# Finding a crystal with a given mean nearest-neighbour distance among crystals of space group R-3

Among 11 crystals of space group R-3, we look for one with a mean nearest-neighbour distance of 1.45 Å, within 0.04 Å. The mean nearest-neighbour distance is calculated for one candidate at a time with LDA in SIESTA 5.4.2. The mean atomic mass needs no new calculation, since it is known for every candidate. Here it is.

```
candidate,mean atomic mass (u)
MnNiO3,32.3
MgHfO3,50.2
CaMo6S8,58.2
ZrHf2S6,71.2
Li2TaNbO6,38.4
MnGeO3,35.1
CaMgC2O6,18.4
CsAlC2O6,28.0
YAlO3,32.8
KAlC2O6,18.6
YScO3,36.4
```

Earlier results for crystals of space group R-3 show that those with a higher mean atomic mass mostly have a larger mean nearest-neighbour distance as well. This trend guides the choice among the candidates. First in line is MgHfO3, with a result of 2.02 Å. This is too high, so the next candidate should have a lower mean atomic mass: CsAlC2O6, with 28.0 u. It gives 1.51 Å. The result is above the target. Turning to a crystal with a lower mean atomic mass, we pick KAlC2O6 (18.6 u) and get 1.48 Å. That result lies within the tolerance, which makes this crystal the one being sought. The search ends after three runs.